### MoTe2 (P6_3/mmc): setting the band gap by adjusting the number of layers

To find the number of layers at which MoTe2 (P6_3/mmc) has a band gap of 0.89 eV (within 0.02 eV), I did a series of r2SCAN runs with GPAW 26.7.0. Bear in mind that the structures were relaxed with a different method, rev-vdW-DF2, before these runs. We can run at 1, 2, 3 and 4 layers, but not at anything in between or beyond those.

I started at 3 layers, which gave 0.96 eV. Since the result is above the target and one run says nothing about the direction, I ran a second calculation at 2 layers, which came to 1.08 eV. The result got worse rather than better, so I tried the opposite direction with a run at 4 layers, which gave 0.89 eV. That falls within the tolerance, so no further runs were needed.